**Pressure as a control parameter for the maximum atomic spin moment of Co4PdPt3 (Pmmm)**

The aim here is to find the pressure at which the maximum atomic spin moment of Co4PdPt3 (Pmmm) equals 1.81 μB to within 0.01 μB. The calculations use PBEsol as implemented in VASP. Calculations are available only at 0, 4, 8, 12 and 16 GPa.

The search starts at 16 GPa, where the result is 1.73 μB. A value that is too low at the extreme setting of the range leaves only one direction open. The search continued with 8 GPa and obtained 1.78 μB. A straight line through the previous two results crosses the target at about 3.2 GPa. Taking the nearest available setting, 4 GPa, yields 1.81 μB. This lies within the tolerance, and the search ends after three runs.

Every run mentioned above appears in the following table, ordered as the runs were carried out.

| pressure (GPa) | max. spin moment of an atom (μB) |
|---|---|
| 16 | 1.73 |
| 8 | 1.78 |
| 4 | 1.81 |